At which strain along [001] under uniaxial stress does the density of NbReB (Fmmm) come to 12.86 g/cm³, within 0.01 g/cm³? This question is addressed by PBE calculations performed with VASP 6.6.1. Runs are available exclusively at -1.5, 0, +1.5 and +3 %, and no intermediate settings were examined.

At 0 %, the first run returns 12.78 g/cm³.

The result to date is too low. It is established that stretching a crystal usually lowers its density, so the search continues with -1.5 %, for which a value of 12.86 g/cm³ is obtained.

The target is reproduced within the tolerance, and the search terminates at this point.